**Search for a target minimum direct gap among crystals of space group Pc**

Among 11 crystals of space group Pc, a crystal with a minimum direct gap within 0.09 eV of 2.72 eV is sought. Each candidate is calculated in turn with HSE06, using VASP. All calculations start from structures relaxed with PBEsol. The known mean atomic mass of the candidates is as follows.

<table>
<tr><th>candidate</th><th>mean atomic mass (u)</th></tr>
<tr><td>ZrSnO4</td><td>46</td></tr>
<tr><td>Ag2HgSiO4</td><td>64</td></tr>
<tr><td>TaNbN2</td><td>75</td></tr>
<tr><td>Na2CaZrS4</td><td>38</td></tr>
<tr><td>HfTiS4</td><td>59</td></tr>
<tr><td>CaLi2ZrS4</td><td>34</td></tr>
<tr><td>CaZrCu2S4</td><td>48</td></tr>
<tr><td>ZrSnS4</td><td>56</td></tr>
<tr><td>NaAgI2O6</td><td>48</td></tr>
<tr><td>CaZrHg2S4</td><td>83</td></tr>
<tr><td>PdPtBr4</td><td>104</td></tr>
</table>

For crystals of space group Pc, earlier results indicate that the minimum direct gap is mostly smaller where the mean atomic mass is higher. The choice of candidates follows this.

1. The search begins with TaNbN2. Its minimum direct gap is 1.31 eV.
2. This lies below the target. With its lower mean atomic mass of 48 u, CaZrCu2S4 is calculated next and gives 1.91 eV.
3. Being below the target, this calls for a lower mean atomic mass. CaLi2ZrS4, at 34 u, gives 2.68 eV.

With a result inside the tolerance, this is the crystal sought, found after three runs.